Target: a density of 4.257 g/cm³ for GaP (zinc blende), within 0.007 g/cm³. Variable: biaxial strain in the (001) plane. Method: LDA in CP2K. Runs are available only at -0.75, 0, +0.75 and +1.5 %.

At 0 % the result is 4.241 g/cm³.

The value is too low. Since stretching a crystal usually lowers its density, the next setting is -0.75 %, which gives 4.277 g/cm³.

Result: no suitable setting. The target, 4.257 g/cm³, is bracketed by -0.75 % and 0 %, which are adjacent among the available settings. Neither is within tolerance. The nearest value, 4.241 g/cm³, comes from 0 %. Interpolating linearly gives about -0.33 %.